**Mean nearest-neighbour distance of Hf2Si3C5 (P3m1) as a function of biaxial strain in the (11-20) plane**

At which biaxial strain in the (11-20) plane does the mean nearest-neighbour distance of Hf2Si3C5 (P3m1) reach 1.9435 Å, within 0.0020 Å? We answer this with PET-OMAD-S+D3(BJ) calculations in UPET. Runs are restricted to 0, +1, +2 and +3 %, and no other settings can be requested.

The first run, at +1 %, gives 1.9527 Å.

The current result is too high, and stretching a crystal usually moves its atoms apart. The search therefore moves to 0 % and obtains 1.9422 Å.

This is within the tolerance, so the search ends.